### Matching a target formation energy within crystals that contain titanium

Task: among 12 crystals that contain titanium, find one with a formation energy of -1.8537 eV/atom, within 0.0800 eV/atom. Method: r2SCAN. Program: the unnamed code. One candidate per run. The candidates, with their known mean atomic mass:

| candidate | structure | mean atomic mass (u) |
|---|---|---|
| Sr2TiSnO6 | Fm-3m | 43.78 |
| HfTi2TaN4 | Pmm2 | 63.90 |
| Hf4TiC2N3 | R3m | 82.79 |
| HfTiN2 | P-6m2 | 63.59 |
| HfTiSiGeO8 | Pm | 37.92 |
| Zr2HfTiO8 | I-4 | 44.73 |
| Ti2TaC3 | Immm | 52.12 |
| ScHfTiCuO6 | R3 | 43.09 |
| Ti3AlN4 | R-3m | 28.33 |
| Ti2NbPbO6 | P4/mmm | 49.18 |
| Zr3TiO8 | I-42m | 37.46 |
| Sr3HfTi2O9 | P4/mmm | 45.41 |

Guide for the search: in earlier results for crystals that contain titanium, the formation energy is mostly higher where the mean atomic mass is higher.

First candidate: Sr2TiSnO6. Its formation energy comes out at -2.9553 eV/atom. This is too low. The next choice is HfTiN2, whose mean atomic mass is higher, at 63.59 u. It gives -1.8034 eV/atom. This crystal is the one sought. The search ends.